The in-plane stress of WMoN2 (Imm2) depends on the biaxial strain in the (010) plane. We look for the biaxial strain in the (010) plane that gives −5.1 GPa, within 0.9 GPa. For this we run r2SCAN calculations in VASP. The calculations can be done only at -1.6, -0.8, +0.8 and +1.6 %.

The first run is at +1.6 %. It gives 8.8 GPa.

The last result was too high. The next step follows from the fact that more stretching needs more tensile stress. We therefore try −0.8 %. The run gives −4.8 GPa. This value is close enough to the target. No further runs are needed.